# How we set the volume per atom of BaTiO3 (Amm2) by changing the biaxial strain in the (001) plane

The question was at which biaxial strain in the (001) plane the volume per atom of BaTiO3 (Amm2) would reach 13.561 Å³, within 0.020 Å³, and we answered it with PBE calculations in SIESTA. Only the settings 0, +0.5, +1 and +1.5 % are admissible for the calculations.

To begin with we ran at 0 %, and the result was 13.467 Å³. At this point the value was too low. We knew that stretching a crystal usually gives it more volume, so we moved to +0.5 %, which gave 13.572 Å³. So we had hit the target within the tolerance and stopped.